The question is at which biaxial strain in the (001) plane the strain normal to the plane of SiSe2 (C2) reaches -0.4 %, to within 0.1 %. Calculations with VASP 6.6.1 at the PBEsol level are used to answer it. Calculations are, however, available only at -2, -1, +1 and +2 %, so the answer must be drawn from these settings alone.

The first run, at +2 %, gives -0.9 %.
+1 % is the setting taken next. The reasoning is straightforward: the value is at present too low, and a crystal that is stretched in a plane usually gets thinner across it. At +1 % the calculation gives -0.4 %.
This agrees with the target of -0.4 % to within the tolerance, and the search ends after two runs.